We looked for the strain along [001] under uniaxial stress at which Zn5Te2Se3 (Imm2) has a band gap of 0.76 eV, to within 0.01 eV, using PBE+D3(BJ) in CP2K 2026.2. Runs were only possible at -1, 0, +1 and +2 %.

The first run, at 0 %, gave 0.80 eV. Because the value was too high and one run gave no direction, we made a second run at +2 %. It came out at 0.71 eV. Following a straight line through the last two points, the target should be reached near +0.9 %. We used +1 %, the nearest available setting, and obtained 0.76 eV. It lay within the tolerance, and the search stopped there.

For reference, all runs are given below in the order in which they were performed.

\begin{tabular}{lr}
\hline
strain (\%) & band gap (eV) \\
\hline
0 & 0.80 \\
2 & 0.71 \\
1 & 0.76 \\
\hline
\end{tabular}